This search finds the strain along [010] under uniaxial stress for which PdPtSi2 (Pmn2_1) reaches a density of 9.979 g/cm³, with a tolerance of 0.007 g/cm³. Runs use PET-MAD-S 1.6 in UPET. Only the following settings are available for runs: -1, 0, +1 and +2 %.

Starting at 0 % gives 9.956 g/cm³. The value is too low. Since stretching a crystal usually lowers its density, the next run uses -1 %, which gives 9.992 g/cm³. Look at -1 % and 0 %. No other setting lies between them. The target of 9.979 g/cm³ falls between their results. But both results miss the tolerance. So the search ends with -1 % as the closest, at 9.992 g/cm³. Drawing a straight line between the two results gives about -0.6 %.